We sought the share of Cl replaced by F at which the density of NaCl (rock salt) reaches 2.343 g/cm³ to within 0.030 g/cm³, using PBEsol calculations in GPAW. Runs are available at 0, 25, 50, 75 and 100 % and at no other settings.

An initial calculation at 100 % returned 2.804 g/cm³. An extreme setting was used for the first run, and its value exceeded the target. The remaining candidates therefore all lay to one side of it. Moving to 75 % gave 2.479 g/cm³. The last step moved in the right direction but not far enough, so the next calculation was made further on, at 50 %. It gave 2.323 g/cm³. The result is within the tolerance, and no further runs were needed. In total the search took three runs.